Which of 13 crystals that contain strontium has a formation energy of -1.9346 eV/atom, within 0.0600 eV/atom? The formation energy is calculated for one candidate at a time with r2SCAN in the unnamed plane-wave code.

The table lists the volume per atom of each candidate as obtained in earlier calculations.

```json
[
  {"candidate": "SrCaTa2O6 (P4/mmm)", "volume per atom (Å³)": 12.91},
  {"candidate": "Sr2TiMoO6 (Fm-3m)", "volume per atom (Å³)": 12.23},
  {"candidate": "Ba2SrZr2SnO9 (Cmmm)", "volume per atom (Å³)": 14.39},
  {"candidate": "Sr2TaBiO6 (Pmm2)", "volume per atom (Å³)": 16.79},
  {"candidate": "Sr2AgSbO6 (I4/m)", "volume per atom (Å³)": 13.44},
  {"candidate": "SrCaTe2 (P4/mmm)", "volume per atom (Å³)": 35.21},
  {"candidate": "BaSrZrPdO6 (F-43m)", "volume per atom (Å³)": 13.39},
  {"candidate": "SrCaZrTiO6 (P-42c)", "volume per atom (Å³)": 12.54},
  {"candidate": "Sr4MnCuO6 (C2/m)", "volume per atom (Å³)": 14.64},
  {"candidate": "Sr2TiRuO6 (I4/m)", "volume per atom (Å³)": 11.99},
  {"candidate": "SrLi2Ta2O7 (I4/mmm)", "volume per atom (Å³)": 11.81},
  {"candidate": "BaSrCa2Ti4O12 (I4/mmm)", "volume per atom (Å³)": 11.89},
  {"candidate": "Sr2TiSnO6 (P4/mmm)", "volume per atom (Å³)": 12.67}
]
```

Candidates are selected according to a trend among crystals that contain strontium: earlier results show that a larger volume per atom mostly goes with a higher formation energy. The first candidate, Ba2SrZr2SnO9, gives a formation energy of -3.2199 eV/atom. To raise the result, SrCaTe2, with a larger volume per atom of 35.21 Å³, is calculated next: -1.9642 eV/atom. The search ends here, as this crystal fulfils the requirement.